Runs with PBE in CP2K 2026.2 are made on 14 crystals of three elements, one candidate at a time, to find one with an elastic constant C13 of 102 GPa to within 4 GPa.

Earlier calculations give the following values of volume per atom for the candidates.

| candidate | structure | volume per atom (Å³) |
|---|---|---|
| Hf2SN2 | P6_3/mmc | 14.2 |
| GaNi3Hg2 | P4/mmm | 14.8 |
| TaSiGe2 | P-4m2 | 24.0 |
| NaYS2 | R-3m | 23.1 |
| Pd2SiGe | P4/mmm | 15.3 |
| CdAs2O6 | P-31m | 11.8 |
| CaZrS3 | R32 | 24.2 |
| K2PtC2 | P-3m1 | 24.6 |
| Si2Ge3Sn | P3m1 | 24.7 |
| Sr4Sb2O | I4/mmm | 31.5 |
| Sc3In2N5 | I4/mmm | 12.2 |
| Pd8PI | P-4 | 16.9 |
| Al3SbAs2 | P3m1 | 25.7 |
| GePb2C | R3m | 26.6 |

Earlier results for crystals of three elements show that those with a larger volume per atom mostly have a lower elastic constant C13, which guides the choice here.

The calculation for GaNi3Hg2, the first candidate, gives 113 GPa. Too high. Moving to a larger volume per atom, we try Pd8PI (16.9 Å³), which gives 99 GPa. This is the crystal we were looking for, so the search stops here.